Calculations at the PBE+D3 level in GPAW were used to locate the thickness of a film with (100) faces at which GaInAg2Se4 (I-4) attains a minimum direct gap of 0.76 eV, to within 0.01 eV. All calculations were carried out on structures that had been relaxed beforehand using r2SCAN. Runs can be carried out only at 6, 9, 12 and 15 Å, with no intermediate settings.

At 6 Å, the initial run returns 0.80 eV.

With the first run placed at one end of the range of settings and its result too high, all remaining candidates lie on a single side. Among them, 12 Å comes next, and it gives 0.62 eV.

Since the target falls between the values at 6 Å and 12 Å, we chose 9 Å, which lies in between, and obtained 0.76 eV.

This value is within the tolerance, so the search ends after three runs.